**Which of the crystals of space group P4mm that contain oxygen has the desired minimum direct gap?**

Which of the 9 crystals of space group P4mm that contain oxygen has a minimum direct gap within 0.05 eV of 2.03 eV? I calculated the candidates in turn with PBEsol, using VASP. For each candidate, the formation energy from earlier calculations is as follows.

| candidate | formation energy (eV/atom) |
|---|---|
| CaTiO3 | −3.23 |
| ScBiO3 | −2.37 |
| SrCaTi2O6 | −3.25 |
| NaHf2BiO6 | −2.73 |
| Ba3HfTi2O9 | −3.30 |
| SrZrO3 | −3.37 |
| PbZrO3 | −2.56 |
| TaNb2PO10 | −2.44 |
| CaZrPb2O6 | −2.12 |

Among crystals of space group P4mm that contain oxygen, a higher formation energy has generally gone together with a smaller minimum direct gap in earlier results. The selection here is guided accordingly.

For the first candidate, NaHf2BiO6, the minimum direct gap comes out as 2.83 eV. Since the result is above the target, I chose a crystal with a higher formation energy, namely ScBiO3 (−2.37 eV/atom), which gave 2.24 eV. A linear estimate from the last two results points to a formation energy near −2.24 eV/atom. The closest remaining candidate is CaZrPb2O6, at −2.12 eV/atom, which gives 1.70 eV. I have to report that the search did not turn up the crystal. From the data collected so far, and following the selection rule, its formation energy ought to lie between −2.37 eV/atom and −2.12 eV/atom. No candidate that has not yet been tried sits in that window. For reference, the closest result was 2.24 eV for ScBiO3.